The aim is to find the biaxial strain in the (001) plane at which Si2GeN4 (Imma) attains a minimum direct gap of 1.26 eV (tolerance 0.01 eV). Calculations with GFN1-xTB in tblite are used to answer this. The admissible settings are limited to -0.8, 0, +0.8 and +1.6 %.

At 0 %, the initial calculation yields 1.29 eV. The first value lies above the target. To determine which way to proceed, a second calculation is made at -0.8 %, giving 1.32 eV. A linear estimate from the last two results places the target near +0.80 %. At +0.8 %, the closest setting available, the value is 1.26 eV. The value is sufficiently close to the target of 1.26 eV, and the search is complete after three runs.